# InCuPI (I2_12_12_1): biaxial strain in the (100) plane needed for a given mean nearest-neighbour distance

Target: mean nearest-neighbour distance of 2.409 Å for InCuPI (I2_12_12_1), within 0.002 Å. Setting to vary: biaxial strain in the (100) plane. Calculations with PBEsol in VASP. We can compute at -3, -1.5, 0, +1.5 and +3 % and at no other settings.

At 0 % the value is 2.418 Å. Value too high at this point. Stretching a crystal usually moves its atoms apart, so we try −1.5 % next. The run gives 2.410 Å. The result is within the tolerance. The search is finished after two runs.